This search identifies, among 10 crystals that contain gallium, a crystal whose bulk modulus equals 194.9 GPa within 5.0 GPa, calculating one candidate at a time (PBE, VASP 6.6.1).

Previously calculated formation energies of the candidates are given below.

```
candidate    structure  formation energy (eV/atom)
YScGaN3           P3m1                      -1.132
AlGaIn2Se6       P-6m2                      -0.464
Al2Ga3InP6          Pm                      -0.448
GaInAs2          P-4m2                      -0.275
AlGaSbN           Pmm2                      -0.134
Sc3GaGe          Pm-3m                      -0.176
Al2Ga2InSb5       Imm2                      -0.147
Ga2Ge2O7         Fd-3m                      -1.511
Ga2CdTe4           I-4                      -0.379
Al3Ga2As2P3       Imm2                      -0.489
```

Earlier results show that crystals that contain gallium with a higher formation energy mostly have a lower bulk modulus. The selection follows this trend. The calculation begins with Al2Ga3InP6 and yields 75.4 GPa. The value is too low. Ga2Ge2O7, with a lower formation energy (-1.511 eV/atom), gives 198.1 GPa. The search stops here: this is the crystal sought.